This section determines the share of Sn replaced by Pb at which SiGeSn2 (Pmm2) has a density of states near the Fermi level of 0.10 states/eV per atom, to within 0.01 states/eV per atom, using LDA calculations in CP2K. I could run the calculations only at the following settings: 0, 25, 50 and 100 %.

At 50 %, the first calculation yielded 0.13 states/eV per atom. The value was too high. Since one run alone does not indicate the direction, a second run followed at 100 %, giving 0.30 states/eV per atom. The change went the wrong way. A run at 25 %, in the opposite direction, gave 0.10 states/eV per atom. This falls within the tolerance, and the search was complete.